At which pressure does the mean nearest-neighbour distance of Mo2Si5C7 (R3m) come to 1.904 Å, within 0.001 Å? This question is addressed by PBEsol calculations performed with VASP. The settings considered here are limited to 0, 2, 4 and 8 GPa.

An initial run at 0 GPa yields 1.909 Å. The present value is too high. Because pressure usually brings the atoms closer together, the appropriate next setting is 2 GPa, and this yields 1.904 Å. As this matches 1.904 Å within the tolerance, the procedure is complete after two runs.